Finding the number of layers that gives HfS2 (CdI2 type) a chosen electron affinity

The electron affinity of HfS2 (CdI2 type) is to be brought to 4.811 eV, within 0.005 eV, by choosing the number of layers. HSE06@PBE calculations in GPAW 26.7.0 are used. The crystal structures had been relaxed with PBE+D3(BJ) before these calculations. Runs can be made at 1, 2, 3 and 4 layers only.

At 1 layer, the first result is 4.751 eV. A result that is too low at an extreme setting leaves settings on one side only. The search therefore continued with 2 layers. This run gave 4.811 eV. The result lies within the tolerance. No further runs were needed.